## Tuning the pressure of Ni (bcc) by volume per atom

The aim is to determine at which volume per atom the pressure of Ni (bcc) reaches -6.1 GPa, within 1.0 GPa. This is addressed with calculations at the BLYP level in VASP. Calculations are available only at 10.57, 11.029, 11.489 and 11.948 Å³.

At 11.029 Å³, the starting point, the calculation gives 7.6 GPa. The value obtained so far is too high. Since a smaller volume means a higher pressure, the next setting is 11.489 Å³, which gives 0.2 GPa. The last two results, joined by a straight line, point to about 11.88 Å³. The nearest available setting is used, at 11.948 Å³, and gives -5.7 GPa. This satisfies the tolerance. The search therefore ends, having required three runs in total.